**Which of the crystals of space group P-43m has the wanted lattice thermal conductivity at 300 K**

We look among 10 crystals of space group P-43m for one with a lattice thermal conductivity at 300 K of 8 W/(m K), within 1 W/(m K). Each candidate is calculated separately with PBEsol in the unnamed code. The table lists the mean atomic mass of the candidates, which is known in advance.

| candidate | mean atomic mass (u) |
|---|---|
| Si7Ge | 34 |
| ZnCd3Te4 | 114 |
| Hf3TiO8 | 59 |
| In4Sb3As | 112 |
| In4As3P | 89 |
| GaAl3As4 | 56 |
| Zn3CdTe4 | 102 |
| Cd4Te3S | 108 |
| ZnCd3S4 | 66 |
| Zn3CdS4 | 55 |

For crystals of space group P-43m, earlier results suggest a simple rule: a higher mean atomic mass usually means a lower lattice thermal conductivity at 300 K. We let this rule steer the search.

For ZnCd3S4, the first crystal we calculate, the lattice thermal conductivity at 300 K is 11 W/(m K).

The value exceeds the target, so Zn3CdTe4, with a higher mean atomic mass of 102 u, comes next and gives 8 W/(m K).

So this is the crystal we were looking for.